# The biaxial strain in its plane needed for a given density of states near the Fermi level of TaWMoS6 (single layer)

For TaWMoS6 (single layer), the question is which biaxial strain in its plane gives a density of states near the Fermi level of 0.27 states/eV per atom, with a tolerance of 0.01 states/eV per atom. The runs use PBEsol in GPAW 26.7.0. Calculations are available only at -1.2, 0, +1.2 and +2.4 %.

Starting at +1.2 %, the result is 0.30 states/eV per atom.

The result lies above the target. Since one run cannot show the direction, a second one is made at 0 %. It yields 0.34 states/eV per atom.

On a straight line through the last two runs, the target falls at roughly +2.1 %. The next run is therefore at +2.4 %, which gives 0.27 states/eV per atom.

This meets the target of 0.27 states/eV per atom within the tolerance, which ends the search.

Each of the runs described so far appears in the table below, in the order in which it was carried out.

| strain (%) | DOS within 0.2 eV of the Fermi level (states/eV per atom) |
|---|---|
| 1.2 | 0.30 |
| 0 | 0.34 |
| 2.4 | 0.27 |